This section searches 9 crystals that contain potassium for one with a mean nearest-neighbour distance of 2.342 Å, to within 0.040 Å. Candidates are calculated one at a time with SevenNet-l3i5 in SevenNet 0.13.0. For all candidates the mean atomic mass is available in advance, as shown below.

```
candidate,structure,mean atomic mass (u)
KBrO4,I4_1/a,30
K2NaCl3,P-3m1,35
RbKTa2O6,C2/m,58
KAg2SbTe4,I-42m,111
KCaZrBiO6,F-43m,48
KIn2AgSe4,I-4,87
K2NbAgS4,Fddd,51
KInS2,R-3m,55
KZnCO3F,P-6m2,26
```

The choice was guided by a trend seen in earlier results for crystals that contain potassium, namely that a higher mean atomic mass mostly comes with a larger mean nearest-neighbour distance.

The first calculation is made for KInS2 and gives 2.812 Å. As this is above the target, the next candidate is KZnCO3F, whose mean atomic mass of 26 u is lower. Its calculation yields 1.716 Å. A straight line through the last two results puts the target at a mean atomic mass of about 43 u. Of the remaining candidates, KCaZrBiO6 comes nearest, with 48 u, and it gives 2.266 Å. A linear estimate from the two most recent results places the target near a mean atomic mass of 51 u. Among the crystals left, K2NbAgS4, with 51 u, is closest and yields 2.612 Å. At this point the search comes to an end without a match. Taken together, the results so far and the rule that guided the search place the wanted crystal at a mean atomic mass between 48 u and 51 u, yet none of the candidates not yet tried falls in that interval. The closest result was that of KCaZrBiO6, at 2.266 Å.